Among 8 films that contain oxygen, one was sought with an electron affinity of 3.466 eV, within 0.070 eV. The LDA calculations, run in the unnamed plane-wave code, took one candidate at a time.

For each candidate, the band gap was known from previous calculations. These values are collected in the following table.

```
candidate       crystal structure    film  band gap (eV)
LiNbO2(11-20)            P6_3/mmc   7.2 Å           0.30
ScInO3(0001)                  R-3  18.9 Å           3.05
LaYO3(001)                   C2/m   5.7 Å           3.33
Sr2ZrTiO6(100)               I4/m   5.6 Å           3.65
NaNbO3(11-20)                 R3c   5.4 Å           3.39
Sr2HfSnO6(100)               I4/m   8.5 Å           2.59
BaBiClO2(100)                Cmcm   5.8 Å           2.50
La2YScO6(010)                  Cm   3.7 Å           3.13
```

Earlier results for films that contain oxygen showed that those with a larger band gap mostly had a smaller electron affinity, and this guided the choice. First came Sr2HfSnO6(100), and its electron affinity turned out to be 3.712 eV. Too high, and the search moved to a larger band gap, choosing ScInO3(0001) (3.05 eV), which gave 3.481 eV. The match was close enough to 3.466 eV, and the search among the crystals ended with this one.